We look for the share of Cd replaced by Zn that brings the mean nearest-neighbour distance of CdO (zinc blende) to 2.096 Å, to within 0.010 Å, calculating with PBE in Quantum ESPRESSO 7.5. The settings available for the runs were 0, 25, 50, 75 and 100 %, and no others.

Our first run is at 50 %, and it comes out at 2.066 Å.

The result falls short of the target, and one run gives no direction, so the next run is at 25 %. It gives 2.093 Å. With this result inside the tolerance, we can stop the search.